This memo describes a search among 12 crystals that contain germanium for a crystal whose maximum zone-centre phonon frequency without LO shift is 744.40 cm⁻¹, within 20.00 cm⁻¹. Each candidate is calculated in turn with PET-OMat-S in UPET. Earlier calculations give the mean nearest-neighbour distance of each candidate, as listed below.

| candidate | mean nearest-neighbour distance (Å) |
|---|---|
| ZrCo6PtGe5 (P-6m2) | 2.467 |
| W2SiGe3 (Cm) | 2.456 |
| Ba3Sr3Ge2S2 (P-4m2) | 3.078 |
| Mn3CrGe4 (R3) | 2.441 |
| TiPtGe2 (Pmc2_1) | 2.570 |
| PtRuSiGe (Pm) | 2.445 |
| Ge5SnN8 (R-3m) | 1.964 |
| CoGe (P2_13) | 2.379 |
| Ti3Pt3SiGe2 (P3m1) | 2.561 |
| CuAuGe2 (Pmn2_1) | 2.513 |
| TaGe2Pb2C (P3m1) | 2.499 |
| NaGe5 (P-42_1m) | 2.572 |

Among crystals that contain germanium, a larger mean nearest-neighbour distance has mostly gone together with a lower maximum zone-centre phonon frequency without LO shift in earlier results, and the search uses this to choose the next candidate.

A first calculation for NaGe5 gives a maximum zone-centre phonon frequency without LO shift of 268.87 cm⁻¹. The result is below the target. We therefore move to a crystal with a smaller mean nearest-neighbour distance, namely Ge5SnN8 (1.964 Å), which gives 762.86 cm⁻¹. This is the crystal the search was looking for.